## Searching crystals that contain oxygen for a wanted density

Using PBEsol in Quantum ESPRESSO 7.5, we calculate the density of 12 crystals that contain oxygen one at a time until one comes to 6.314 g/cm³, within 0.200 g/cm³. The mean atomic mass of each candidate is already known and is listed below.

```
candidate	mean atomic mass (u)
Na2TaNbO6 (Amm2)	41.6
CaCd5O6 (P-62m)	58.2
TiNbO4 (P-4m2)	34.1
TiTaO4 (I4_1md)	48.8
BaSrTiNbO6 (P4mm)	46.2
SiGeO4 (P6_3mc)	27.5
SrHfTiPbO6 (F-43m)	61.7
SrTi2PbO6 (Imm2)	48.7
Zn3SnO4 (P3m1)	47.4
Y2O3 (P-3m1)	45.2
Li2HClO (Pnma)	13.3
InIO3 (P6_3)	57.9
```

For crystals that contain oxygen, earlier results suggest that the density is mostly higher where the mean atomic mass is higher. We let this guide the search.

Starting with SiGeO4, we get 2.409 g/cm³. That is too low, so next comes a crystal with a higher mean atomic mass: CaCd5O6, whose mean atomic mass is 58.2 u. It gives 6.323 g/cm³. Its value matches the target of 6.314 g/cm³ within the tolerance, so this is the crystal the search was meant to find.